# Tuning the mean nearest-neighbour distance of Rb2O (antifluorite) by changing the pressure

Suppose we need the mean nearest-neighbour distance of Rb2O (antifluorite) to be 2.8741 Å, to within 0.0030 Å. At which pressure does that happen? Calculations with HSE06 in VASP 6.6.1 can tell us. Before you choose, check which settings are available. The calculations exist only for 0, 0.5, 1, 1.5 and 2 GPa.

To begin, a run at 0 GPa yields 2.9383 Å. So far the value is too high. Since pressure usually brings the atoms closer together, the next setting should lie on the side this points to, so we try 1 GPa. It gives 2.9041 Å. Using a straight line through the two latest results, the estimate is about 1.88 GPa. The closest setting we can use is 2 GPa, and it yields 2.8753 Å. This result is close enough to the target of 2.8741 Å, and the search stops here after three runs.